Selection by mean nearest-neighbour distance among crystals of three elements

The search concerns which of 11 crystals of three elements has a mean nearest-neighbour distance of 2.7573 Å to within 0.0300 Å. Candidates are evaluated one by one using PET-OMat-S in UPET 0.3.1. The candidates are listed below together with their known mean atomic masses.

| candidate | structure | mean atomic mass (u) |
|---|---|---|
| Al4CuIr5 | P4/mmm | 113.26 |
| TaV7N8 | Fmm2 | 40.60 |
| TaNb4N5 | Amm2 | 62.26 |
| TaNbW2 | Cmm2 | 160.38 |
| YPt3B | Pm-3m | 136.99 |
| SiPbO4 | Cmmm | 49.88 |
| Al2SbAs | Pmn2_1 | 62.66 |
| SiGeC14 | Imm2 | 16.80 |
| Al5SbP4 | I-4 | 38.06 |
| Fe3Ni8Pt | Pmmm | 69.35 |
| Ti7C2N5 | C2/m | 30.65 |

Earlier results for crystals of three elements show that a higher mean atomic mass mostly goes with a larger mean nearest-neighbour distance, and this trend is used to guide the choice of candidates. The first candidate, Al5SbP4, yields a mean nearest-neighbour distance of 2.4143 Å. As the result is too low, Fe3Ni8Pt is calculated next, its mean atomic mass of 69.35 u being higher. It yields 2.5027 Å. Linear estimation based on the last two results indicates a mean atomic mass of roughly 159.47 u. The candidate nearest to this, TaNbW2 at 160.38 u, results in 2.7632 Å. With this value, the target of 2.7573 Å is reached, and this crystal was taken as the answer after three runs.